### Choice of strain along [1-100] under uniaxial stress for a target maximum zone-centre phonon frequency without LO shift of GaAlAs2 (R3m)

We search for the strain along [1-100] under uniaxial stress that brings the maximum zone-centre phonon frequency without LO shift of GaAlAs2 (R3m) to 352 cm⁻¹, within 1 cm⁻¹, using PBE calculations in GPAW. Calculations are available only at -3, -1.5, 0, +1.5 and +3 %.

A first run at 0 % gives 349 cm⁻¹. The result falls short of the target, but one run cannot show the direction. A second run, at +3 %, yields 347 cm⁻¹. A straight line through the last two runs reaches the target at about -4.5 %. The nearest available setting, -3 %, gives 356 cm⁻¹. The results at -3 % and 0 % bracket the target. A run at -1.5 %, between them, gives 352 cm⁻¹. The result meets the target of 352 cm⁻¹ within tolerance, so the search stops here, after four runs.